## CaCu5 (P6/mmm): search over biaxial strain in the (0001) plane for a target density

Goal: a density of 6.623 g/cm³ (within 0.005 g/cm³) for CaCu5 (P6/mmm), to be reached by adjusting the biaxial strain in the (0001) plane. All runs used r2SCAN in VASP. We could run the calculations at 0, +0.5, +1 and +1.5 %, and at no other settings.

The first run, at 0 %, gave 6.688 g/cm³. Since the value was too high and stretching a crystal usually lowers its density, the setting was moved to +1 %. That run gave 6.620 g/cm³. The search ended here, since the result was inside the tolerance. Total: two runs.